## Finding the biaxial strain in the (0001) plane at which PtSe2 (CdI2 type) reaches a target Fermi velocity

The task is to find the biaxial strain in the (0001) plane at which PtSe2 (CdI2 type) has a Fermi velocity of 3.864 ×10⁵ m/s, to within 0.030 ×10⁵ m/s. Calculations with r2SCAN, performed in GPAW, provide the answer. The calculations use structures that had previously been relaxed with PBE+D3(BJ). The setup permits calculations at -4.5, -3, -1.5 and 0 %, and no other values can be chosen.

Starting at 0 %, the value comes out as 4.523 ×10⁵ m/s. An initial value above the target, obtained at the limit of the range, left settings on only one side to try. Next was −1.5 %: 4.362 ×10⁵ m/s. The value moved toward the target without reaching it. Continuing in the same direction, −3 % gives 4.153 ×10⁵ m/s. A linear estimate from the last two runs places the target near −5.1 %. We therefore run at −4.5 %, the closest setting available, and obtain 3.853 ×10⁵ m/s. The result falls within the tolerance, and the search stops after four runs.